**The substitution energy of point defects in crystals that contain indium: a targeted search**

Which of 9 point defects in crystals that contain indium has a substitution energy of 1.17 eV, within 0.05 eV? We answer this by calculating one candidate at a time with PBE+D3(BJ) in VASP.

We begin from values obtained in earlier calculations. The change in volume per atom of each candidate is shown below.

```
candidate,crystal structure,defect,change in volume (%)
GaInTe2,P-6m2,"P-doped, cell of 32 atoms",-2.90
In4Se3S,P3m1,"Ge-doped, cell of 32 atoms",-0.33
Ga2In2Se3S,P3m1,"Sn-doped, cell of 32 atoms",0.80
Al3InO6,R3,"Ge-doped, cell of 40 atoms",1.81
GaIn3Se2S2,R3m,"Te-doped, cell of 32 atoms",1.40
In2BiSbTe6,Cm,"Cd-doped, cell of 30 atoms",-1.07
GaInTeSe,P3m1,"Bi-doped, cell of 32 atoms",0.96
Ga3InS4,P3m1,"Si-doped, cell of 32 atoms",-0.70
In4TeSeS2,P3m1,"Bi-doped, cell of 32 atoms",-0.34
```

Previous results for point defects in crystals that contain indium suggest a rule we can use here: a larger change in volume per atom mostly comes with a higher substitution energy. We pick candidates accordingly.

The first candidate is Bi-doped GaInTeSe. Its substitution energy comes out as 1.92 eV.

We are above the target and go to a smaller change in volume per atom: the calculation for Sn-doped Ga2In2Se3S, with a change in volume per atom of 0.80 %, yields 1.18 eV.

This value matches the target of 1.17 eV, so the crystal is the one sought, and we stop here.